# Tuning the strain normal to the plane of Ta3Nb4VN8 (Cm) by biaxial strain in the (001) plane

This search concerned the biaxial strain in the (001) plane needed for Ta3Nb4VN8 (Cm) to reach a strain normal to the plane of -0.63 %, within 0.10 %. The strain normal to the plane was calculated with SevenNet-l3i5, using SevenNet 0.13.0. Runs were possible at -2.4, -1.2, +1.2 and +2.4 % and at no intermediate or further settings.

A first run was made at -1.2 % and gave 0.64 %. The result up to this point had been too high. As a crystal that is stretched in a plane usually gets thinner across it, +1.2 % lay on the side that should correct this, and it gave -0.66 %. Since this fell within the tolerance, the search stopped after two runs. Between the runs, an interpolation gave about +1.14 % as the setting for exactly -0.63 %.